Target: an elastic constant C11 of 309.6 GPa, within 8.0 GPa. Candidates: 12 crystals that contain platinum. Each is calculated in turn with SevenNet-l3i5 in SevenNet. Known values of the formation energy from earlier calculations are listed for all candidates.

```
candidate       structure  formation energy (eV/atom)
NiPtGe           P6_3/mmc                      -0.333
Al5Ni2Cu2Pt          P3m1                      -0.510
PdPtSi              P-62m                      -0.704
Co3PtSi3Ge             R3                      -0.479
Co2PtIr             I-4m2                      -0.042
CoPt              WC type                      -0.042
MgPtSb       half-Heusler                      -0.718
Ni4PtGe             P-6m2                      -0.082
Co3Ni3Pt2            P4mm                      -0.091
Al3NiPtIr            P4mm                      -0.871
Ni3PtSi2Ge2          P4mm                      -0.335
CoPtSi           P6_3/mmc                      -0.467
```

For crystals that contain platinum, earlier results link the formation energy to the elastic constant C11. A higher formation energy mostly means a higher elastic constant C11. Candidates are chosen accordingly.

First, Al5Ni2Cu2Pt is tried. Its elastic constant C11 is 191.0 GPa.

Since the value is too low, Ni4PtGe follows. Its formation energy of -0.082 eV/atom is higher. The calculation gives 199.6 GPa.

The last result is too low. A crystal with a higher formation energy is next. This is Co2PtIr, with a formation energy of -0.042 eV/atom. It gives 306.6 GPa.

This is the crystal looked for. The search concludes.